Search over the pressure for a target volume per atom of BiVO4 (I4_1/a)

I wanted to know at which pressure the volume per atom of BiVO4 (I4_1/a) would come to 13.30 Å³, within 0.04 Å³. This was worked out with PBE calculations in the unnamed plane-wave code. We were able to run the calculations at -2, -1, 0, 1.8, 4.2, 9 and 22.5 GPa and at no other settings.

The first run, at 9 GPa, gave 12.30 Å³. At this point the value was too low. From physics, pressure lowers the volume per atom. Following this, 1.8 GPa was run next and gave 12.91 Å³.

A linear estimate from the last two runs put the target at about −2.8 GPa. The closest setting available was −2 GPa, and the run there gave 13.32 Å³. The result was within the tolerance, and the search ended here after three runs.